We want the pressure at which MnNi (Amm2) has a lattice parameter c of 4.1921 Å, with a tolerance of 0.0050 Å. Each run is a rev-vdW-DF2 calculation in VASP. Runs can be done at 0, 5, 10 and 15 GPa, and at no other setting.

The first setting tried is 0 GPa, which gives 4.2952 Å. The next run uses 5 GPa and gives 4.2563 Å. This choice follows from two facts: the value so far is too high, and pressure usually shortens the lattice parameters. The linear estimate from the last two runs is about 13.3 GPa. At 15 GPa, the nearest available setting, the result is 4.1950 Å. No further runs are needed, because this value is within the tolerance. In total, the search took three runs.